## Screening crystals of space group Pmm2 that contain nitrogen for a specified formation energy

Among 11 crystals of space group Pmm2 that contain nitrogen, a crystal is sought with a formation energy of −0.59 eV/atom, within a tolerance of 0.05 eV/atom. The formation energy of each candidate is calculated in turn with PBEsol, using Quantum ESPRESSO 7.5. For each candidate, the volume per atom has been determined in earlier calculations. These values are collected below.

| candidate | volume per atom (Å³) |
|---|---|
| HfTiV2N4 | 9.49 |
| GaIn3As3N | 23.09 |
| TaNbN2 | 10.64 |
| AlGa3As3N | 19.09 |
| Ti4V3MoN4 | 11.68 |
| NbMo3C2N2 | 10.19 |
| AlBSbN | 14.44 |
| Mo2AsN | 12.91 |
| GaInAsN | 18.60 |
| Ta2NbVN4 | 10.12 |
| MgGa2GeN4 | 11.65 |

For crystals of space group Pmm2 that contain nitrogen, earlier results suggest that a larger volume per atom usually accompanies a higher formation energy, and the candidates are chosen with this in mind. The first candidate is AlBSbN, for which the formation energy comes out as −0.07 eV/atom. To lower the result, the search moves to a smaller volume per atom, selecting NbMo3C2N2 (10.19 Å³). The value obtained is −0.63 eV/atom. With this value, the crystal meets the target of −0.59 eV/atom and the search is complete after two runs.